**Band gap of Cd3TeSe2 (P3m1) and the strain along [0001] under uniaxial stress required for a given value**

The task is to find the strain along [0001] under uniaxial stress at which Cd3TeSe2 (P3m1) has a band gap of 0.57 eV, to within 0.01 eV. The answer is sought through r2SCAN calculations in VASP. The geometries were taken from an earlier relaxation with PBEsol. Runs can be performed only at 0, +0.75, +1.5 and +2.25 %.

Starting at 0 %, one obtains 0.61 eV. At the extreme setting used first, the value was too high. This leaves only the settings on one side to be tried. The run at +1.5 % gives 0.53 eV. The straight line through the two most recent results meets the target at about +0.75 %. The nearest possible setting is +0.75 %, and it gives 0.57 eV. That result lies within the tolerance, and the search is complete.